Calculations with PBE+D3, run in Quantum ESPRESSO, are used here to find the thickness of a film with (10-10) faces that brings the minimum direct gap of ZnO (wurtzite) to 0.86 eV within 0.02 eV. Structural relaxation was done beforehand, with PBE. The search is confined to 5.7, 8.5, 11.4 and 14.2 Å, as these are the only settings at which runs can be made.

A first calculation is made at 8.5 Å. It returns 1.05 eV. With the value too high and no direction yet known, the next calculation goes to 11.4 Å. It returns 0.93 eV.

That was a move in the right direction, only too short. A run further on, at 14.2 Å, yields 0.86 eV. This lands close enough to the target of 0.86 eV, and the search stops there.